The pressure required for a target Fermi velocity of NbRuN2 (P4/mmm)

At which pressure does the Fermi velocity of NbRuN2 (P4/mmm) reach 4.125 ×10⁵ m/s, within 0.010 ×10⁵ m/s? AM05 calculations in VASP answer this. All structures come from an earlier relaxation with PBE. Calculations are available only at the following settings: 0, 3, 6, 9 and 12 GPa.

Starting at 6 GPa, the value comes out as 4.020 ×10⁵ m/s. This is too low, and one run does not show which way to go. A second run at 0 GPa gives 3.920 ×10⁵ m/s. By a linear estimate, the target lies at about 12.3 GPa. The next run uses the nearest available setting, 12 GPa, and gives 4.119 ×10⁵ m/s. The result meets the target of 4.125 ×10⁵ m/s within the tolerance, so no further run is needed. The search took three runs.